Using PBEsol in VASP 6.6.1, we look for the biaxial strain in the (0001) plane that brings the density of NbMo2 (CdI2 type) to 9.77 g/cm³, within 0.02 g/cm³. Keep in mind, though, that runs are possible at 0, +1.2, +2.4 and +3.6 % and nowhere in between.

Beginning at 0 %, the result is 9.88 g/cm³. What we have so far is too high. Physics helps here: stretching a crystal usually lowers its density. Following that, the next setting is +2.4 %, and it gives 9.67 g/cm³. The linear estimate from the last two runs is about +1.3 %. We take +1.2 %, as close as we can get, which gives 9.77 g/cm³. That is within the tolerance of the target, so the search stops here.